Among 10 sheets that contain sulfur, we look for one whose minimum direct gap is 0.99 eV, give or take 0.06 eV, using rev-vdW-DF2 in VASP 6.6.1 to calculate one candidate after another.

Earlier calculations supply one number per candidate, the mean nearest-neighbour distance:

| candidate | form | mean nearest-neighbour distance (Å) |
|---|---|---|
| WTeS | parallel, S over W | 2.53 |
| Zr2Se3S | single layer | 2.63 |
| WS2 | parallel, S over S | 2.42 |
| Cu2WS4 | single layer | 2.27 |
| HfSnS4 | single layer | 2.56 |
| Pt2SnSe4S2 | 2 layers | 2.48 |
| Sn4SeS3 | 2 layers | 2.66 |
| Ge2Sb2S5 | turned 180°, S over a deeper S | 2.69 |
| GaInS2 | parallel, S over S | 2.45 |
| W3MoSeS7 | single layer | 2.42 |

Earlier results for sheets that contain sulfur show that those with a larger mean nearest-neighbour distance mostly have a smaller minimum direct gap. This guides the choice of the next candidate. First up is W3MoSeS7, which gives 1.74 eV. The result is too high. Aiming lower, we pick a candidate with a larger mean nearest-neighbour distance, namely HfSnS4 with 2.56 Å, and obtain 0.93 eV. That matches the target of 0.99 eV within the tolerance, so the search ends with this crystal.